### The biaxial strain in the (110) plane that gives SrHfO3 (P4/mbm) a chosen maximum zone-centre phonon frequency without LO shift

For SrHfO3 (P4/mbm), the maximum zone-centre phonon frequency without LO shift depends on biaxial strain in the (110) plane. The aim is a value of 840.71 cm⁻¹, within 7.00 cm⁻¹. The calculations are done with PET-OMAD-S in UPET. The settings at which a calculation may be performed are restricted to -4.5, -3, -1.5 and 0 %.

Start at 0 %. The result is 776.82 cm⁻¹.

An end setting was tried first, and the value was too low. The remaining settings all lie on one side of it. Next comes -1.5 %, which gives 796.29 cm⁻¹.

A linear estimate puts the target near -4.9 %. The nearest setting available is -4.5 %. There the result is 864.46 cm⁻¹.

A straight line through the last two runs reaches the target at about -3.5 %. The nearest available setting is -3 %. It gives 827.07 cm⁻¹.

Here the search stops without success. The results for -4.5 % and -3 % lie on either side of 840.71 cm⁻¹. No setting sits between these two. Neither result falls within the tolerance. Of the two, -3 % is closer, giving 827.07 cm⁻¹. A linear estimate places the target near -3.5 %.